Here the target is a band gap of 1.512 eV, within 0.100 eV. There are 15 crystals of space group R-3m to choose from. We work through them one at a time with LAK in VASP. The geometries come from an earlier relaxation with PBEsol. The mean atomic mass of each candidate is known in advance. Here it is.

```
candidate	mean atomic mass (u)
KLiI2O8	35.65
Ru6SiGe	88.39
AgHF2	36.72
Zr5C2N3	52.22
Pb2TeS	143.51
AlIn4N5	55.63
GaIn4N5	59.90
Co3NiSi8	38.35
LiSbS2	48.21
AlAgO2	41.71
RbScO2	40.61
FeAgO2	48.93
LiFe6Ge4	57.50
LiScS2	29.00
GaInSb2	107.02
```

We use a rule from earlier results for crystals of space group R-3m. A higher mean atomic mass usually comes with a smaller band gap. This guides the choice.

We begin with Ru6SiGe. It gives 0.000 eV. A lower mean atomic mass should bring the value up. So we try FeAgO2, at 48.93 u. The result is 0.000 eV. The result is below the target. We move to LiScS2, with a lower mean atomic mass of 29.00 u. Its result is 2.111 eV. A straight line through the last two results puts the target at a mean atomic mass of about 34.66 u. Of the candidates left, KLiI2O8 comes nearest, at 35.65 u, and it gave 2.807 eV. KLiI2O8 does not follow the rule of thumb. Its result is further from the target. Other things besides the mean atomic mass matter, so we press on. A higher mean atomic mass should bring the value down. So we try LiSbS2, at 48.21 u. The result is 1.473 eV. That matches 1.512 eV. The search ends after five runs.